We look for the pressure at which ZrN (rock salt) has a bulk modulus of 281 GPa. A deviation of up to 2 GPa is accepted. The calculations use PBEsol in VASP. Calculations are available only at 0, 2.5, 5 and 10 GPa.

The first run is at 0 GPa. It gives 270 GPa.

The first run was made at a setting at one end of the range, and its value was too low, so only settings on one side remain. The next run therefore uses 2.5 GPa, which gives 281 GPa.

That meets the target of 281 GPa. No further runs are needed.